Search over biaxial strain in the plane normal to [001] for the wanted volume per atom of CdSe (wurtzite)

The question for CdSe (wurtzite) is at which biaxial strain in the plane normal to [001] its volume per atom reaches 27.94 Å³, within 0.04 Å³. We are answering it with PBEsol calculations in the unnamed code. For now, the set of settings we can run is limited to -2.4, -1.8, -1.2, -0.6 and 0 %.

First up is the run at 0 %, which gives 28.13 Å³. Our current value is too high, and stretching a crystal usually gives it more volume. That tells us which side to search, so the next setting was -0.6 %, giving 27.95 Å³. That result falls inside the tolerance, which completes the search.